To find where the volume per atom of LuNbO4 (P2/c) comes to 11.718 Å³, within 0.020 Å³, we vary the biaxial strain in the (001) plane and calculate each setting with r2SCAN in VASP. Each candidate setting must come from this list: -0.75, 0, +0.75 and +1.5 %.

The first run, at 0 %, gives 11.828 Å³. So far the result is too high, and physics points the way: stretching a crystal usually gives it more volume. The search therefore tries -0.75 % and obtains 11.723 Å³. This result lies close enough to the target of 11.718 Å³, and the search ends after two runs.